Goal for AlP (zinc blende): find the thickness of a film with (110) faces that gives a surface energy of 0.988 J/m², to within 0.005 J/m². Runs are done in ABINIT at the PBEsol level. Runs can be done only at 3.9, 7.7, 11.6 and 15.5 Å.

Run 1, at 3.9 Å, yields 0.814 J/m². First run used the outermost setting, and the value was too low. That leaves settings on one side only. Next: 7.7 Å, which gives 0.985 J/m². This meets the target of 0.988 J/m². Search ends.